## Strain along [001] under uniaxial stress and the transverse strain of Hf2GeN4 (I-42d): locating a target value

The task is to find the strain along [001] under uniaxial stress at which Hf2GeN4 (I-42d) has a transverse strain of -0.506 %. A deviation of 0.060 % is allowed. Each run is a calculation with r2SCAN, done in the unnamed code. Calculations are available only at -2.4, -1.2, +1.2 and +2.4 %.

First, a run at +1.2 %. This gives -0.277 %.

The value so far is too high. We know that a crystal that is stretched in one direction usually shrinks across it. So the next setting is +2.4 %, on the side this points to. It gives -0.545 %.

This is within the tolerance, so the search ends.